## Share of O replaced by N as a control parameter for the distance to the site's neighbours of GaCuW2O8 (P2)

This section describes a search for the share of O replaced by N that brings the distance to the site's neighbours of GaCuW2O8 (P2) to 2.001 Å, with a tolerance of 0.005 Å. All runs use r2SCAN in the unnamed plane-wave code. No setting other than 0, 3.12, 6.25 and 12.5 % can be used in a run.

Starting at 12.5 %, the first result is 1.905 Å. The first run was made at the extreme setting of the range, and the value obtained there was too low. Only settings on one side remain, so 3.12 % is run next. It gives 1.920 Å. Since the last change brought the value closer but not yet to the target, a run at 0 %, beyond the previous setting, is carried out and yields 2.003 Å. The target is thereby met within the tolerance, so no further runs are made.